Finding the biaxial strain in its plane that gives ZrSeS (single layer) the wanted effective electron mass

At which biaxial strain in its plane does the effective electron mass of ZrSeS (single layer) reach 0.448 mₑ, within 0.005 mₑ? I ran PBEsol calculations in VASP to find out. For this check, the available settings are -1.6, -0.8, 0, +0.8 and +1.6 %, so the answer has to come from one of those.

Run 1 at 0 % comes out at 0.397 mₑ.

Below target. To see which way to go, the next run is at -1.6 %, with 0.345 mₑ.

The last two runs, joined by a straight line, hit the target at roughly +1.57 %. +1.6 % is the nearest setting I can use, and it gives 0.450 mₑ.

This one is inside the tolerance, and the search ends with three runs.

All runs described above are collected in the table below, in run order.

| strain (%) | electron mass (mₑ) |
|---|---|
| 0 | 0.397 |
| -1.6 | 0.345 |
| 1.6 | 0.450 |